This section searches 9 crystals that contain tungsten for a crystal with a Debye temperature of 451 K, to within 7 K. Each candidate in turn is calculated in SevenNet 0.13.0 with SevenNet-l3i5. The table that follows lists the volume per atom of each candidate, taken from earlier calculations.

| candidate | structure | volume per atom (Å³) |
|---|---|---|
| ZrTi2WO8 | Pmmm | 11.852 |
| AlWMo3S8 | R3m | 18.174 |
| HfTi2WSi4 | Pm | 15.299 |
| NbW2Mo2 | Cm | 16.405 |
| Ta2W3C2N3 | Pm | 10.672 |
| TiWCN | R3m | 10.172 |
| NbWC | R3m | 13.633 |
| TaWMoAsP2 | Cm | 15.735 |
| TaWMo2As2P2 | Pmm2 | 15.844 |

In the search that follows, one guide is the trend seen earlier for crystals that contain tungsten: where the volume per atom is larger, the Debye temperature is mostly lower.

We begin with HfTi2WSi4, which gives 388 K.

The result lies below the target. The next candidate therefore has a smaller volume per atom, namely NbWC at 13.633 Å³, and gives 320 K.

With NbWC, the result departs from the target rather than approaching it. This shows that the volume per atom is not all that matters, and the search continues. Being too low, the value points to a smaller volume per atom. Accordingly, TiWCN (10.172 Å³) is calculated next, giving 447 K.

This crystal is the one sought, and the search ends after three runs.